The question is at which pressure the density of CdSe (wurtzite) reaches 5.958 g/cm³, within 0.040 g/cm³. We answer it with Stillinger-Weber calculations in LAMMPS. The available runs are at 0, 2, 4, 6 and 8 GPa only.

The first calculation is at 0 GPa, and it gives 5.741 g/cm³. We are too low at the moment. We know that pressure raises the density. That points to 4 GPa, which gives 6.142 g/cm³.

Drawing a line through the last two points puts the target near 2.2 GPa. We take 2 GPa, the closest option, and get 5.948 g/cm³. That is inside the tolerance. No further runs are needed.